**A worked search through crystals that contain arsenic for a given formation energy**

The question is which of 8 crystals that contain arsenic has a formation energy of -1.628 eV/atom, within 0.080 eV/atom. It is answered by calculating the formation energy of the candidates one by one, with PBE+U in VASP.

For all candidates, the mean atomic mass is known in advance. It is given in the table below.

```
candidate,mean atomic mass (u)
Ba2Eu2As2O (Cmce),106
GdNi4As12 (Im-3),76
Ca2VAsO6 (Cmc2_1),30
K3Eu2AuAs2 (P6_3/mmc),96
VNiAsO5 (C2/c),33
MnPdAs2O7 (C2/c),38
Eu2Ag8As (Amm2),113
Mg2VAs2O9 (I4cm),28
```

The choice of candidates can be guided by earlier results for crystals that contain arsenic. In those, the formation energy was mostly higher when the mean atomic mass was higher. The first candidate is GdNi4As12, for which a formation energy of -0.269 eV/atom is obtained. A lower mean atomic mass should bring the value down, so Mg2VAs2O9 is chosen, with 28 u. Its result is -2.312 eV/atom. From the last two results, a straight line suggests a mean atomic mass of about 44 u. The candidate closest to this is MnPdAs2O7, with 38 u, and a value of -1.564 eV/atom is found. This crystal is therefore the one that was looked for, and the search is complete.